The goal is a crystal with a band gap of 2.48 eV, within 0.10 eV, from a pool of 10 crystals of space group R3 that contain oxygen. Calculations with r2SCAN, run in VASP 6.6.1, check the candidates one by one. All geometries had first been relaxed with LDA, a different method from the one used here.

The mean atomic masses of all candidates are known from the start:

| candidate | mean atomic mass (u) |
|---|---|
| Li2TaSbO6 | 41 |
| MgHfBi2O6 | 72 |
| LaLuScAlO6 | 48 |
| AlGa2InO6 | 38 |
| SnPbBi2O6 | 84 |
| MgSnBi2O6 | 66 |
| AlIn3O6 | 47 |
| Sc2AlInO6 | 33 |
| Li7TaO6 | 23 |
| HfTiMn2O6 | 43 |

Among crystals of space group R3 that contain oxygen, a higher mean atomic mass has mostly gone with a smaller band gap in earlier results, and the search uses this to pick candidates.

Calculated first, MgHfBi2O6 yields a band gap of 3.52 eV. Since the result is too high, the search turns to SnPbBi2O6, whose mean atomic mass is higher at 84 u. Its result is 2.48 eV. The value lies within the tolerance, which makes this crystal the answer to the search.